At which biaxial strain in the (0001) plane does Si6SnC7 (R3m) attain a strain normal to the plane of 0.48 % (tolerance 0.05 %)? This is addressed with PBEsol calculations performed in VASP 6.6.1. Calculations are available only at the following settings: -2, -1, +1 and +2 %.

Starting at -1 %, the calculation returns 0.25 %. It is known that a crystal that is stretched in a plane usually gets thinner across it. As the value so far is too low, the search moves to -2 %, which gives 0.50 %. This agrees with the target within the tolerance. The search ends after two runs.